For GaAlAs2 (P-4m2), we look for the biaxial strain in the (001) plane that brings the density to 4.519 g/cm³, within 0.006 g/cm³. The runs are done with GFN1-xTB in tblite 0.8.0. Runs can only be done at -1.6, -0.8, 0, +0.8 and +1.6 %. Nothing in between is available.

A first run at 0 % gives a value of 4.487 g/cm³. So far the result is too low. It is known that stretching a crystal usually lowers its density. This points to -1.6 % as the next setting, and it gives 4.551 g/cm³. Joining the last two results by a straight line gives about -0.80 % for the target. At -0.8 %, the nearest setting, the result is 4.517 g/cm³. The target of 4.519 g/cm³ is met within the tolerance, and the search finishes after three runs.